The pressure is sought at which GeSn2N4 (I-42d) has a volume per atom of 12.87 Å³, to within 0.10 Å³. The volume per atom is calculated with PBE using the unnamed code. Calculations are available only at the following settings: 0, 4, 8 and 16 GPa.

Starting at 0 GPa, the calculation returns 13.86 Å³. It is known that pressure lowers the volume per atom. As the value was too high, the search moved to 4 GPa, and the result was 12.82 Å³. This lies within the tolerance of the target value, and the search ends here.